**AlInAs2 (P-4m2): adjusting biaxial strain in the (001) plane to reach a chosen strain normal to the plane**

Goal: find the biaxial strain in the (001) plane at which the strain normal to the plane of AlInAs2 (P-4m2) reaches -1.2 %, within 0.3 %. We run LDA calculations in CP2K. The setup allows runs at -2.4, -1.2, +1.2 and +2.4 % and at no other settings.

The run at +2.4 % gives -2.7 %.

So far the value is too low, and a crystal that is stretched in a plane usually gets thinner across it. This points to +1.2 % as the next setting. It gives -1.3 %.

The value is close enough to -1.2 %, so the search closes after two runs.